Searching crystals of two elements for a crystal with a given band gap

Which of 14 crystals of two elements has a band gap of 5.39 eV, within 0.20 eV? We calculate the band gap one candidate at a time with HSE03 in VASP. A relaxation with PBEsol provides the crystal structures for these calculations. The following table gives the known mean atomic mass for each candidate.

| candidate | structure | mean atomic mass (u) |
|---|---|---|
| Si3N4 | P6_3/m | 20.04 |
| AgP2 | P2_1/c | 56.61 |
| AgCl | rock salt | 71.66 |
| ZnF2 | rutile | 34.46 |
| AuBr | rock salt | 138.44 |
| Al2S3 | R3 | 30.03 |
| ZnSe | zinc blende | 72.18 |
| SiC | wurtzite | 20.05 |
| InAs | wurtzite | 94.87 |
| Na2S | P6_3/mmc | 26.01 |
| MgSe | wurtzite | 51.64 |
| CO2 | P3_221 | 14.67 |
| SiGe | P-3m1 | 50.36 |
| Si2Sn | I-4m2 | 58.29 |

The choice follows a trend from earlier results for crystals of two elements: where the mean atomic mass is higher, the band gap is mostly smaller.

The search begins with AuBr. Its band gap is 0.00 eV. The last value lies below the target, so the next candidate needs a lower mean atomic mass. We choose Si2Sn (58.29 u), which gives 0.63 eV. We are below the target and move to a lower mean atomic mass: CO2, at 14.67 u, yields 8.12 eV. The linear estimate through the last two points is a mean atomic mass of 30.57 u. The nearest candidate still open is Al2S3, with 30.03 u. The result is 2.74 eV. By linear estimate from the last two results, the target lies near a mean atomic mass of 22.46 u. The closest remaining candidate, SiC at 20.05 u, gives 2.97 eV. To bring the value up, we take Si3N4, a crystal with a lower mean atomic mass of 20.04 u. The result is 5.50 eV. This crystal is the one the search looks for, so it ends here.